For VSn3SeS7 (P3m1), the biaxial strain in the (0001) plane that brings the maximum atomic spin moment to 1.23 μB within 0.01 μB was sought through calculations with rev-vdW-DF2 in VASP 6.6.1. Only the values -2, -1, 0, +1 and +2 % can be sampled in the calculations.

A first run was made at -1 % and gave 1.19 μB. As the value was too low and the direction of change was not yet known, a second run was made at +1 %. It gave 1.29 μB.

A linear estimate from the last two runs places the target near -0.2 %. The run was made at 0 %, the closest setting available, and gave 1.24 μB. As this falls within the tolerance, no further settings were examined.